Adjustment of the density of Ga3SbP2 (P3m1) by biaxial strain in the (0001) plane

At which biaxial strain in the (0001) plane does the density of Ga3SbP2 (P3m1) come to 4.948 g/cm³, to within 0.010 g/cm³? Calculations with PET-OMAD-S in UPET are used to answer this. Calculations are available only at the following settings: -3, -2, -1 and 0 %.

At 0 %, the initial calculation yields 4.795 g/cm³.

So far the result is too low. It is known that stretching a crystal usually lowers its density. The search therefore moves to -1 %, which yields 4.869 g/cm³.

Linear estimation from the two latest results suggests a setting of about -2.1 %. The nearest one available, -2 %, returns 4.941 g/cm³.

This value meets the target of 4.948 g/cm³ within the tolerance, which concludes the search.